# Target electron affinity within films that contain oxygen

The search covers 11 films that contain oxygen. Its aim is an electron affinity of 1.72 eV, within 0.09 eV. Each step is one calculation with HSE03 in the unnamed plane-wave code. These calculations start from structures relaxed with PBEsol. The following table shows the band gap for each candidate. The values come from earlier calculations.

| candidate | crystal structure | film | band gap (eV) |
|---|---|---|---|
| Li2VAlO4(100) | – | 10 Å, V at the surface | 2.651 |
| MgCdO2(10-10) | R-3m | 3.6 Å | 1.446 |
| Li10V3Al5Co2O20(100) | – | 10 Å, Co at the surface | 0.380 |
| HfO2(100) | P4_2/nmc | 3.6 Å | 5.207 |
| ZrSeO(001) | P2_13 | 8.7 Å | 2.133 |
| ScZnGaO4(11-20) | R3m | 4.9 Å | 3.811 |
| ZrTiO4(100) | Pmn2_1 | 3.9 Å | 5.659 |
| Zn2CuGeO4(110) | – | 8 Å, Ge at the surface | 2.337 |
| MgZn2CuO4(110) | – | 8 Å, Mg at the surface | 2.776 |
| ZnCdO2(010) | Pmn2_1 | 18.3 Å | 0.641 |
| KLaTi2O6(100) | I-42m | 8.2 Å | 3.623 |

Among films that contain oxygen, a larger band gap mostly goes with a smaller electron affinity. This rule comes from earlier results. It is used to pick the next candidate.

1. The search starts with MgCdO2(10-10). The result is 4.05 eV.
2. This is above the target. The next candidate should have a larger band gap. The choice is HfO2(100) (5.207 eV), which gives 1.70 eV.

With this result the search is complete after two runs. This crystal is the answer.